## The biaxial strain in the (010) plane required for a target band gap in Li3PO4 (Pnma)

A series of PBEsol calculations with the unnamed code was used to identify the biaxial strain in the (010) plane at which the band gap of Li3PO4 (Pnma) comes to 5.85 eV, within 0.01 eV. Calculations are available only at the following settings: 0, +1, +2 and +3 %.

The first run, at +1 %, gives 5.77 eV. This lies below the target. A second run at +2 %, needed to determine the direction of change, yields 5.67 eV. A straight line through the last two runs reaches the target at about +0.2 %. The nearest available setting, 0 %, gives 5.85 eV. This lies within the tolerance of the target value, and the search therefore stops here.